We look for the biaxial strain in the (001) plane that gives WMoS4 (Pm) an in-plane stress of 2.6 GPa, within 0.3 GPa. Each run is a PBE+D3(BJ) calculation in VASP 6.6.1. Runs were possible at a fixed set of settings only. These were -1, -0.5, +0.5 and +1 %.

A first calculation at −0.5 % gives −1.5 GPa. It is known that more stretching needs more tensile stress. With the value too low, the search turns to +0.5 %. The result there is 1.4 GPa.

Fitting a straight line to the last two runs gives about +0.91 %. So the next run is at +1 %. It gives 2.8 GPa. This is close enough to the target of 2.6 GPa. The search stops after three runs.